La (fcc): setting the volume per atom by changing the biaxial strain in the (001) plane

The target is a volume per atom of 34.27 Å³ for La (fcc), with a tolerance of 0.09 Å³. The biaxial strain in the (001) plane is varied, and each setting is calculated with PBEsol in VASP 6.6.1. Only the values -2, -1, 0, +1 and +2 % can be sampled in the calculations.

The starting point is 0 %. It gives 33.38 Å³. The value is too low at this point. We moved to +1 %, since stretching a crystal usually gives it more volume. The new value is 33.84 Å³. The last two runs, joined by a straight line, point to about +1.9 %. At +2 %, the nearest available setting, the result is 34.29 Å³. This is within the tolerance of the target. The search ends here.